The biaxial strain in the (001) plane at which the band gap of ZnTe (zinc blende) reaches 1.629 eV, within 0.020 eV, was sought by calculations at the GLLB-SC level with GPAW. Prior to these calculations, the structures were relaxed with PBE. Only the settings -0.75, 0, +0.75 and +1.5 % can be used for the runs.

At 0 %, a value of 1.756 eV was obtained in the first run.

The first value lies above the target. To establish which way to proceed, a second run was carried out at +0.75 %. The result was 1.663 eV.

The previous change proved too small. Proceeding in the same direction, a run at +1.5 % was carried out and yielded 1.573 eV.

No setting is found that meets the tolerance. The results for the neighbouring settings +0.75 % and +1.5 % enclose the target of 1.629 eV without reaching it closely enough. The best result, 1.663 eV, is recorded for +0.75 %. Linear interpolation gives about +1.03 % as the point where the target would be met.